The question was which of 15 crystals that contain niobium has a mean nearest-neighbour distance of 1.976 Å, within 0.040 Å. I calculated the mean nearest-neighbour distance one candidate at a time with vdW-DF in SIESTA. For guidance I had the mean atomic mass of all candidates already, as in this table.

<table>
<tr><th>candidate</th><th>mean atomic mass (u)</th></tr>
<tr><td>NbO2 (rutile)</td><td>41.63</td></tr>
<tr><td>TaNbW2 (F-43m)</td><td>160.38</td></tr>
<tr><td>HfNbC2 (P4/mmm)</td><td>73.85</td></tr>
<tr><td>NbVN2 (Fdd2)</td><td>42.97</td></tr>
<tr><td>Nb3W4Mo (Cmm2)</td><td>138.75</td></tr>
<tr><td>Nb3Te4 (P6_3/m)</td><td>112.73</td></tr>
<tr><td>Sr2NbRuO6 (I4/m)</td><td>46.52</td></tr>
<tr><td>ScNbPb2O6 (Amm2)</td><td>64.83</td></tr>
<tr><td>NbCrCN (R3m)</td><td>42.73</td></tr>
<tr><td>Li2NbMn3O8 (C2/m)</td><td>28.54</td></tr>
<tr><td>TiNbCN (R3m)</td><td>41.70</td></tr>
<tr><td>NbAlO4 (P-4m2)</td><td>30.65</td></tr>
<tr><td>Ta3NbO10 (Cm)</td><td>56.84</td></tr>
<tr><td>Nb3Se4 (P6_3/m)</td><td>84.94</td></tr>
<tr><td>ZrNbN2 (P3m1)</td><td>53.04</td></tr>
</table>

The guide here was a trend from earlier results for crystals that contain niobium, in which a higher mean atomic mass mostly comes with a larger mean nearest-neighbour distance.

1. The first candidate was Nb3Se4, and its mean nearest-neighbour distance came out as 2.663 Å.
2. That is too high, so the next candidate needed a lower mean atomic mass: Li2NbMn3O8, with 28.54 u. It gave 1.951 Å.

That puts it within the tolerance, so I stopped the search with this crystal.